At which pressure does the mean nearest-neighbour distance of VB2 (P6/mmm) come to 1.874 Å, within 0.001 Å? Calculations with LDA in SIESTA 5.4.2 are used to answer this. Calculations are available only at the following settings: 0, 5, 10 and 15 GPa.

A first calculation at 10 GPa gives 1.881 Å. The next run uses 15 GPa and gives 1.873 Å. This choice follows from the value so far being too high, since pressure usually brings the atoms closer together.

The result agrees with the target of 1.874 Å within the tolerance, so the search stops here. Between the runs, interpolation puts exactly 1.874 Å at about 14.37 GPa.